Finding the right strain along a shortest lattice vector under uniaxial stress for the minimum direct gap of GaInSe2 (single layer)

We looked for the strain along a shortest lattice vector under uniaxial stress that brings the minimum direct gap of GaInSe2 (single layer) to 1.28 eV, with a tolerance of 0.01 eV, using PBE in VASP 6.6.1. Only the settings 0, +0.8, +1.6 and +3.2 % were possible for the runs.

The first run, at 0 %, gives 1.48 eV. The value from the first run, at the extreme setting, was too high. With only one direction left to go, we moved on to +1.6 %. This run gave 1.37 eV. Following a straight line through the two latest points, the target should be at roughly +2.91 %. At +3.2 %, the closest setting available, we get 1.27 eV. That lies within the tolerance of the target, so no more runs are needed.